Finding the strain along [010] under uniaxial stress that gives BaTiO3 (Amm2) a chosen density

The aim here is to find the strain along [010] under uniaxial stress at which the density of BaTiO3 (Amm2) comes to 5.939 g/cm³, within 0.007 g/cm³. Each step is a PBEsol calculation run in VASP. Calculations are available only at 0, +1, +2 and +3 %, so the answer has to be one of these settings.

The search opens with a run at +3 %, which gives 5.887 g/cm³. With the value too low, the relevant fact is that stretching a crystal usually lowers its density. Accordingly the next run uses +2 %, giving 5.936 g/cm³. This lies within the tolerance, so 5.939 g/cm³ counts as reached after two runs in total.